At which pressure does the maximum atomic spin moment of Nb5Mn5Si6 (P31m) come to 2.676 μB, within 0.010 μB? We settle this by calculations with PBE in the unnamed code. Calculations are available only at the following settings: 0, 2, 4 and 6 GPa.

The search opens with a run at 6 GPa, which gives 2.418 μB.
The opening run was placed at the edge of the range of settings. Its result fell short of the target, which leaves only the settings on one side to explore. Moving to 4 GPa gives 2.507 μB.
A straight line through the last two runs reaches the target at about 0.2 GPa. The nearest available setting is 0 GPa, which gives 2.682 μB.
This is within the tolerance, so the search ends here after three runs.